## Searching among crystals that contain zinc for a chosen band gap on the k-point mesh

Which of these 11 crystals that contain zinc has a band gap on the k-point mesh of 2.6 eV, within 0.1 eV? To find out, we calculate the band gap on the k-point mesh candidate by candidate, with PBE+U in VASP. Gaps under 0.1 eV are given as zero.

Earlier calculations provide the formation energy of every candidate, which we collect here.

```json
[
  {"candidate": "V5Zn3Fe4O16", "structure": "P-4m2", "formation energy (eV/atom)": -2.06},
  {"candidate": "Rb4ZnFe3F12", "structure": "R-3m", "formation energy (eV/atom)": -2.77},
  {"candidate": "K2Zn4Co2O7", "structure": "Pnnm", "formation energy (eV/atom)": -1.60},
  {"candidate": "ScZn3CrO6", "structure": "R3m", "formation energy (eV/atom)": -2.32},
  {"candidate": "EuZnAl", "structure": "Pnma", "formation energy (eV/atom)": -0.28},
  {"candidate": "EuZnGe", "structure": "P6_3/mmc", "formation energy (eV/atom)": -0.53},
  {"candidate": "GdZn2Al", "structure": "R-3m", "formation energy (eV/atom)": -0.32},
  {"candidate": "TiZnFeO4", "structure": "P4_122", "formation energy (eV/atom)": -2.41},
  {"candidate": "KZn3FeF9", "structure": "P-6c2", "formation energy (eV/atom)": -2.62},
  {"candidate": "Na2Zn2Ni4O7", "structure": "P4_2nm", "formation energy (eV/atom)": -1.31},
  {"candidate": "Na2ZnCrF7", "structure": "Imma", "formation energy (eV/atom)": -2.95}
]
```

For crystals that contain zinc, earlier results suggest a simple trend: the formation energy and the band gap on the k-point mesh tend to move in opposite directions, so a higher formation energy mostly means a smaller band gap on the k-point mesh. We let this trend guide the search.

Our starting candidate is ScZn3CrO6. Its band gap on the k-point mesh turns out to be 0.0 eV. This is too low, so we turn to a crystal with a lower formation energy: Na2ZnCrF7, whose formation energy is −2.95 eV/atom. It gives 3.9 eV. From a linear estimate based on the last two runs, the target should lie at a formation energy near −2.74 eV/atom. The closest candidate left is Rb4ZnFe3F12, with −2.77 eV/atom. Its result is 2.6 eV. This is close enough to the target, so we have found the crystal in question.